The aim was to find which of 11 crystals that contain carbon has a Young's modulus of 239.85 GPa, within 9.00 GPa. Candidates were calculated one after another using PET-OMat-S in UPET 0.3.1. The following table reports, for each candidate, the formation energy obtained in earlier calculations.

```
candidate   structure  formation energy (eV/atom)
TaVC2            R-3m                      -0.524
Ti4AlPbC2       P-6m2                      -0.654
Ta4CN          P2_1/m                      -0.749
HfTaSi8C10         Cm                      -0.114
TaNbCN            P-6                      -0.697
ZrSi7C8          P3m1                      -0.143
Zr2SiC3            Cm                       0.215
Ti2VSiC4         P3m1                      -0.080
TaNbCrMoC2       P3m1                      -0.300
GePb2C             Cm                       0.880
VSi4C5            R3m                      -0.125
```

In earlier results for crystals that contain carbon, crystals whose formation energy is higher mostly have a lower Young's modulus. We rely on this trend when selecting candidates.

For the first candidate, TaVC2, the Young's modulus came out as 449.01 GPa. The value was too high. The next candidate, Zr2SiC3, has a higher formation energy of 0.215 eV/atom, and it gave 234.80 GPa. It is therefore the crystal that was looked for. The search required two runs.